**Worked exercise: searching crystals that contain germanium for a given minimum direct gap**

Exercise: search 12 crystals that contain germanium for a minimum direct gap of 2.068 eV. The tolerance is 0.100 eV. We calculate one candidate at a time with PBE+D3(BJ) in GPAW. Before these calculations, all structures had been relaxed with PBE. The table below gives the known mean atomic mass of every candidate.

```
candidate      structure  mean atomic mass (u)
GeSnO4            P2_1/c                  42.6
Ge3N4             P6_3/m                  39.1
ZnGeO3               R-3                  37.2
GeO2               Fd-3m                  34.9
Si3GeO8             C2/m                  23.7
Al2SiGeO7             Cm                  24.2
In2SiGeO7             Cm                  40.2
Ga2SiGeO7             Cm                  32.0
Si2GeSnO8             P1                  31.3
Si2GeO6               C2                  25.0
Cd4SiGeSn2O12        R-3                  49.0
Si2Ge3SnN8            Pm                  36.1
```

For crystals that contain germanium, earlier results link the mean atomic mass to the minimum direct gap. A higher mean atomic mass mostly comes with a smaller minimum direct gap. The search follows this trend.

1. Step 1: calculate GeO2. The result is 2.381 eV.
2. The result exceeds the target. The next candidate should have a higher mean atomic mass. We take Si2Ge3SnN8, whose mean atomic mass is 36.1 u, and obtain 2.088 eV.

This lies within the tolerance. The search therefore stops at this crystal.